At what share of Ga replaced by In does the mean nearest-neighbour distance of AlGa3P4 (Amm2) reach 2.4819 Å, to within 0.0050 Å? We answer this with calculations using PBE in the unnamed plane-wave code. In this exercise the calculations can be carried out only at the settings 0, 33.3, 66.7 and 100 %, so the answer must be chosen from among these values.

We begin at 66.7 % and obtain 2.4448 Å.

We are below the target and do not yet know the direction to move in, so we calculate at 100 % as well and get 2.4800 Å.

That is close enough to 2.4819 Å to meet the tolerance, and the search is therefore finished.